## Looking through crystals of three elements for a given transverse speed of sound

Goal: a transverse speed of sound of 2.61 km/s, within 0.08 km/s, among 14 crystals of three elements. The transverse speed of sound comes from MACE-MPA-0 calculations in MACE 0.3.16, one candidate at a time. Earlier calculations already give the volume per atom for every candidate. These values are collected in the following table.

| candidate | structure | volume per atom (Å³) |
|---|---|---|
| La3YCl12 | P-6 | 26.7 |
| Zn2SiO4 | Pbam | 9.5 |
| AlCuAg | P3m1 | 15.2 |
| CdHg2Se3 | P3m1 | 30.9 |
| CaZn10Cd | P6/mmm | 17.4 |
| TaNbMo2 | P2/m | 16.8 |
| TiNb2Mo5 | Cm | 16.3 |
| MgZn4O5 | R3m | 12.4 |
| In2Si3O9 | P6_3/mcm | 12.8 |
| NiSbO3 | R3 | 12.2 |
| Al3CoNi | Imm2 | 13.2 |
| ScInS2 | R3m | 22.9 |
| NiAuSn | I4/mmm | 17.8 |
| CoNi3Pd4 | R3m | 13.4 |

Earlier results for crystals of three elements show that those with a larger volume per atom mostly have a lower transverse speed of sound. This guides the choice of the next candidate.

The first candidate is Al3CoNi, and its transverse speed of sound comes out as 3.29 km/s.

Too high, so I pick NiAuSn, whose volume per atom is larger at 17.8 Å³. Its result is 1.31 km/s.

A linear estimate from the last two results gives a volume per atom of about 14.8 Å³. The closest remaining candidate is AlCuAg (15.2 Å³). Its result is 2.17 km/s.

The last two results, on a straight line, call for a volume per atom near 13.9 Å³. CoNi3Pd4 comes closest with 13.4 Å³ and gives 2.64 km/s.

That matches the target of 2.61 km/s, and the search stops after four runs.